Searching crystals of four elements for a target electronic permittivity

Among 9 crystals of four elements, we look for a crystal whose electronic permittivity equals 6.491 within 0.100. Each candidate is calculated in turn with r2SCAN+D3(BJ)-ATM in the unnamed code. All crystal structures are relaxed beforehand with r2SCAN.

Earlier calculations report the minimum direct gap of all candidates, and the table below summarises these values.

| candidate | minimum direct gap (eV) |
|---|---|
| BaCdSO (Cmcm) | 2.21 |
| La2SiGeO7 (Cm) | 4.95 |
| Al2Ga2As3P (P-4m2) | 1.61 |
| Mg2GeSnO6 (C2/m) | 3.20 |
| Mg2SiGeO6 (C2/m) | 4.58 |
| In2SiGeO7 (Cm) | 3.19 |
| NaZr2BiO6 (R3) | 3.73 |
| Mg2TiGeO6 (C2/m) | 2.85 |
| Si2GeSnO8 (P1) | 3.92 |

For crystals of four elements, earlier results link a larger minimum direct gap to a lower electronic permittivity in most cases, which directs the search. We start with Mg2SiGeO6, whose electronic permittivity comes out at 3.411. To bring the value up, we select Mg2TiGeO6, whose minimum direct gap of 2.85 eV is smaller, and obtain 4.412. Being below the target, this points to a crystal with a smaller minimum direct gap, and Al2Ga2As3P, at 1.61 eV, yields 9.353. The last two results place the target at a minimum direct gap of about 2.33 eV on a straight line. Nearest among the remaining crystals is BaCdSO (2.21 eV), which gave 4.971. Search terminated without result. From the results so far and the search rule, the sought crystal should have a minimum direct gap between 1.61 eV and 2.21 eV. None of the untried candidates falls in this interval. Closest value obtained: 4.971, for BaCdSO.